Find the strain along [001] under uniaxial stress at which K2PtCl4 (P4/mmm) has a uniaxial stress of 0.38 GPa, within 0.04 GPa. The runs use vdW-DF-cx in SIESTA 5.4.2. We may compute the crystal at -1.5, -0.75, +0.75 and +1.5 % and at no other setting.

At -1.5 %, the first run gives -0.37 GPa. With the value too low and given that more stretching needs more tensile stress, the search moves to +0.75 %. Result: 0.18 GPa. Drawing a straight line through the last two points puts the target near +1.57 %. We run the nearest setting, +1.5 %, and get 0.37 GPa. This matches 0.38 GPa within the tolerance, which ends the search.